The question was which of 11 crystals of the Cu3Au type had a lattice parameter a of 3.528 Å, within 0.020 Å. The lattice parameter a was calculated for one candidate at a time with PW91 in VASP. The mean atomic mass was already known for each candidate and is listed below.

```
candidate  mean atomic mass (u)
CrRh3                     90.18
Ti3Zn                     52.25
VRh3                      89.92
ZnPt3                    162.66
Ni3Si                     51.04
Ni3Ge                     62.18
TaRh3                    122.42
Pt3Sn                    175.99
FeNi3                     57.98
FePt3                    160.27
ZrRh3                     99.99
```

Among crystals of the Cu3Au type, a higher mean atomic mass had mostly gone with a larger lattice parameter a in earlier results. The choice was guided by this. For the first candidate, ZrRh3, the result was 3.959 Å. Since the value exceeded the target, the next candidate was Ni3Si, with a lower mean atomic mass of 51.04 u. Its result was 3.510 Å. The crystal therefore met the requirement, and the search stopped here.